# Locating a prescribed maximum zone-centre phonon frequency without LO shift within a set of crystals of four elements

We seek a crystal with a maximum zone-centre phonon frequency without LO shift of 577 cm⁻¹, within 20 cm⁻¹, among 13 crystals of four elements. Each candidate is calculated in turn with GFN1-xTB, using tblite.

The table below lists the mean nearest-neighbour distance for each candidate. These values come from earlier calculations.

```json
[
  {"candidate": "AlB5P3N3 (Amm2)", "mean nearest-neighbour distance (Å)": 1.623},
  {"candidate": "HfTi5CN5 (P3m1)", "mean nearest-neighbour distance (Å)": 2.089},
  {"candidate": "Al5GaAs3P3 (P3m1)", "mean nearest-neighbour distance (Å)": 2.395},
  {"candidate": "ZnW6SiSe6 (P-6)", "mean nearest-neighbour distance (Å)": 2.647},
  {"candidate": "NbWMo2S8 (P3m1)", "mean nearest-neighbour distance (Å)": 2.437},
  {"candidate": "AlGa4As4N (I-4m2)", "mean nearest-neighbour distance (Å)": 2.360},
  {"candidate": "AlIn6As3P4 (R3m)", "mean nearest-neighbour distance (Å)": 2.546},
  {"candidate": "W2Mo2SeS7 (Cm)", "mean nearest-neighbour distance (Å)": 2.430},
  {"candidate": "Si3Ge2PbC2 (Cmm2)", "mean nearest-neighbour distance (Å)": 2.142},
  {"candidate": "Ga4SbAsP4 (R3m)", "mean nearest-neighbour distance (Å)": 2.451},
  {"candidate": "Ga4SbAs2P (Pm)", "mean nearest-neighbour distance (Å)": 2.490},
  {"candidate": "TiMoSe2S2 (P-6m2)", "mean nearest-neighbour distance (Å)": 2.492},
  {"candidate": "ZrSi3Ge3C (P3m1)", "mean nearest-neighbour distance (Å)": 2.272}
]
```

Earlier work on crystals of four elements links the mean nearest-neighbour distance to the maximum zone-centre phonon frequency without LO shift inversely. Where the mean nearest-neighbour distance is larger, the maximum zone-centre phonon frequency without LO shift mostly falls. This guides the selection.

The first candidate is AlIn6As3P4. Its maximum zone-centre phonon frequency without LO shift comes out as 372 cm⁻¹. The value falls short of the target, so the search moves to a smaller mean nearest-neighbour distance. The next candidate, Al5GaAs3P3, has 2.395 Å. It yields 431 cm⁻¹. The last two results define a straight line that meets the target at a mean nearest-neighbour distance near 2.021 Å. The candidate HfTi5CN5, with 2.089 Å, comes closest. The calculation gives 580 cm⁻¹. With this result the sought crystal is found. The search is complete.